To identify the biaxial strain in the (001) plane giving a density of 3.36 g/cm³ (tolerance 0.01 g/cm³) for Cs2BrCl (C2/m), we performed PBE calculations in GPAW 26.7.0 at several settings. Runs are available at -0.8, 0, +0.8 and +1.6 % and at no other settings.

The first run, at +0.8 %, gives 3.32 g/cm³.

The current value is too low. As stretching a crystal usually lowers its density, the appropriate next setting is -0.8 %, and this yields 3.39 g/cm³.

A linear estimate based on the last two points places the target near -0.11 %. We therefore ran at 0 %, the closest setting available, and obtained 3.35 g/cm³.

As this falls within the tolerance, the search stops, having taken three runs in total.